Which of 11 crystals of space group C2/m has a mean nearest-neighbour distance of 2.140 Å, to within 0.040 Å? The mean nearest-neighbour distance is calculated with PBE in VASP 6.6.1, one candidate at a time. We start from the following table, which gives the known mean atomic mass of each candidate.

```json
[
  {"candidate": "Li2Ag3F6", "mean atomic mass (u)": 41},
  {"candidate": "Fe4Ni3Pt", "mean atomic mass (u)": 74},
  {"candidate": "TiV2CrO8", "mean atomic mass (u)": 27},
  {"candidate": "WN", "mean atomic mass (u)": 99},
  {"candidate": "AlGaS3", "mean atomic mass (u)": 39},
  {"candidate": "Zn2Si2Te3S3", "mean atomic mass (u)": 67},
  {"candidate": "GeSn", "mean atomic mass (u)": 96},
  {"candidate": "Cd5Te4Se", "mean atomic mass (u)": 115},
  {"candidate": "TaMnO4", "mean atomic mass (u)": 50},
  {"candidate": "WCO", "mean atomic mass (u)": 71},
  {"candidate": "Ag2CO3", "mean atomic mass (u)": 46}
]
```

For crystals of space group C2/m, earlier results indicate that the mean nearest-neighbour distance is mostly larger where the mean atomic mass is higher. We let this steer the search.

The search opens with Cd5Te4Se, which gives 2.947 Å.

The result is above the target. The next candidate should have a lower mean atomic mass, and TaMnO4, at 50 u, gives 1.894 Å.

A linear estimate from the last two results points to a mean atomic mass of roughly 65 u. Among those not yet tried, Zn2Si2Te3S3 lies nearest with 67 u, and we obtain 2.442 Å.

After three runs, the position is as follows. The search rule and the values already obtained place the wanted mean atomic mass between 50 u and 67 u, yet no remaining candidate lies within those limits. The nearest we came was TaMnO4, with 1.894 Å.